## Searching among crystals that contain gallium for a crystal with a target volume per atom

This experiment searches 15 crystals that contain gallium for a volume per atom of 11.7 Å³, allowing 0.5 Å³ either way. Each candidate is calculated separately with r2SCAN, using the unnamed plane-wave code.

The mean atomic mass of each candidate is already known and is listed below.

| candidate | structure | mean atomic mass (u) |
|---|---|---|
| Sc3GaO6 | R3 | 30.06 |
| Al4Ga3In | Pm | 53.99 |
| AlGa2InO6 | R3 | 37.72 |
| La2GaInNi8 | P-6m2 | 77.66 |
| NbGaGe2 | P6_3mc | 76.97 |
| Ga7As6P | R3 | 69.18 |
| TiGa2 | I4/mmm | 62.44 |
| Ga2InBAs4 | P3m1 | 70.60 |
| Sr6AlGaN6 | P-6 | 50.46 |
| Ba2Sc3GaO8 | P3 | 43.37 |
| GaIn4As5 | Imm2 | 90.36 |
| Y2AlGaN4 | P3m1 | 41.32 |
| LaGa3 | Cu3Au type | 87.02 |
| LuAlGa2O6 | R3 | 43.74 |
| Al2Ga3SbN6 | P3m1 | 39.08 |

Among crystals that contain gallium, a higher mean atomic mass has mostly gone together with a larger volume per atom in earlier results. The search uses this as a guide.

The first run is for TiGa2 and gives 16.0 Å³. Since the value is too high, the next crystal should have a lower mean atomic mass. The choice is Ba2Sc3GaO8, at 43.37 u, and it yields 17.9 Å³. Ba2Sc3GaO8 takes the value further from the target, not closer, which shows that the mean atomic mass is only part of the picture. The search carries on. Because the last result exceeds the target, Sc3GaO6 is taken next for its lower mean atomic mass of 30.06 u. Its result is 11.1 Å³. From the last two points, a straight line suggests a mean atomic mass of about 31.23 u. Among those left, AlGa2InO6 is closest at 37.72 u. Its result is 10.1 Å³. The result for AlGa2InO6 moved away from the target, against the rule of thumb, so the mean atomic mass is not all that counts. The search continues. Because the last result falls short of the target, Y2AlGaN4 is taken next for its higher mean atomic mass of 41.32 u. Its result is 14.5 Å³. The result lies above the target, which points to a lower mean atomic mass. The next candidate is Al2Ga3SbN6, with 39.08 u, and it gives 11.9 Å³. That is within the tolerance, so this is the crystal the search was meant to find.